At what biaxial strain in the (001) plane does Cs2IBr (P4/mmm) have a mean nearest-neighbour distance of 3.8588 Å, within 0.0020 Å? This is determined by calculation, using PBE in ABINIT. Calculations can only be run at the following settings: -1.5, -1, -0.5 and 0 %.

Starting at 0 %, the value obtained is 3.8914 Å.

It is known that stretching a crystal usually moves its atoms apart. As the present value is too high, the next run uses -0.5 %, which returns 3.8804 Å.

On a linear estimate the target lies at roughly -1.48 %, so the next run was at -1.5 %. It gives 3.8588 Å.

That lies within tolerance, and no further runs are needed.

The following table summarises every run, in the sequence in which each was made.

| strain (%) | mean nearest-neighbour distance (Å) |
|---|---|
| 0 | 3.8914 |
| -0.5 | 3.8804 |
| -1.5 | 3.8588 |